Control of the density of Zr7HfN8 (C2/m) by the biaxial strain in the (001) plane

Which biaxial strain in the (001) plane gives Zr7HfN8 (C2/m) a density of 8.20 g/cm³, within 0.01 g/cm³? Runs with PBEsol in VASP 6.6.1 settle the question. Calculations are available only at the following settings: -2.25, -1.5, -0.75 and 0 %.

Starting at -2.25 %, the value comes out as 8.43 g/cm³. The value so far is too high. Since stretching a crystal usually lowers its density, the next run uses -1.5 %, which gives 8.35 g/cm³. A straight line through the last two runs reaches the target at about -0.09 %. The nearest available setting, 0 %, gives 8.21 g/cm³. This is within the tolerance, which ends the search after three runs.

The runs appear in the table below in the order in which they were carried out.

| strain (%) | density (g/cm³) |
|---|---|
| -2.25 | 8.43 |
| -1.5 | 8.35 |
| 0 | 8.21 |